I ask at which isotropic strain the volume per atom of CdS (zinc blende) reaches 25.79 Å³, within 0.08 Å³, and answer it with PBE calculations in the unnamed plane-wave code. For this question I am restricted to runs at -3, -2.5, -1.5, -1, -0.5, 0, +1, +1.5, +2, +2.5 and +3 %.

A first calculation at 0 % yields 26.02 Å³.

Because a stretched lattice has more volume per atom, a value that is too high tells me which side to search. I choose -0.5 % and obtain 25.63 Å³.

The target of 25.79 Å³ lies between the results for -0.5 % and 0 %, which are neighbouring settings, but neither result is within the tolerance. The closest is -0.5 %, with 25.63 Å³. A straight line between the two results reaches the target at about -0.29 %.